Which pressure brings the change in volume per atom of ZrHfSiO6 (P2) to -0.6 %? We accept results within 0.1 %. Each run is done with VASP at the PBEsol level. Runs are only possible at 0.5, 1, 1.5 and 2 GPa.

The first run, at 1 GPa, gives -1.2 %. The result lies below the target. A second run at 0.5 GPa should show the direction. It gives -0.6 %. That is within the tolerance of the target. The search ends here.